Biaxial strain in the (0001) plane needed for a given volume per atom in VSnS4 (P3m1)

This search varies the biaxial strain in the (0001) plane for VSnS4 (P3m1). The target is a volume per atom of 20.21 Å³, give or take 0.03 Å³. The calculations use PET-OMat-S+D3(BJ) in UPET. Calculations can be done for -1, -0.5, 0, +0.5 and +1 % and for no other setting.

We start at 0 %. The result is 19.95 Å³. The current value is too low. The next setting follows from physics, because stretching a crystal usually gives it more volume. We choose +1 %. It yields 20.22 Å³. The tolerance is met, so the search ends. It took two runs in total.